### A screen of crystals that contain cadmium for a chosen minimum optical phonon frequency

The target is a minimum optical phonon frequency of 38.7 cm⁻¹, within 2.0 cm⁻¹, and the candidates are 12 crystals that contain cadmium. Calculations with PBEsol in GPAW are run for one candidate after another.

For each candidate, the volume per atom is already known from previous calculations and is listed below.

```json
[
  {"candidate": "CdPbTe2", "structure": "P3m1", "volume per atom (Å³)": 39.152},
  {"candidate": "Cd4TeSe3", "structure": "P-43m", "volume per atom (Å³)": 29.404},
  {"candidate": "KCdBi", "structure": "P4/nmm", "volume per atom (Å³)": 32.759},
  {"candidate": "MgZn2CdO4", "structure": "Pm", "volume per atom (Å³)": 12.803},
  {"candidate": "MgCdSe2", "structure": "P3m1", "volume per atom (Å³)": 27.083},
  {"candidate": "CdPbTe2", "structure": "P-4m2", "volume per atom (Å³)": 39.779},
  {"candidate": "SrCd2As2", "structure": "P-3m1", "volume per atom (Å³)": 24.979},
  {"candidate": "Ti4AlCdC2", "structure": "P-6m2", "volume per atom (Å³)": 14.073},
  {"candidate": "CsCdF3", "structure": "cubic perovskite", "volume per atom (Å³)": 17.711},
  {"candidate": "CdHg2S3", "structure": "P3m1", "volume per atom (Å³)": 25.282},
  {"candidate": "Na2CdSnTe4", "structure": "I-42m", "volume per atom (Å³)": 29.760},
  {"candidate": "Cd2AgSn", "structure": "F-43m", "volume per atom (Å³)": 21.324}
]
```

Previous results for crystals that contain cadmium point to a common trend, in which candidates with a larger volume per atom mostly have a lower minimum optical phonon frequency. This trend is used to pick the next candidate.

For the first candidate, CsCdF3, the calculation gives 78.7 cm⁻¹. Since the value is too high, a candidate with a larger volume per atom is chosen next. This is Na2CdSnTe4, whose volume per atom is 29.760 Å³, and its result is 37.2 cm⁻¹. The search is complete after two runs, because this crystal matches the target within the tolerance.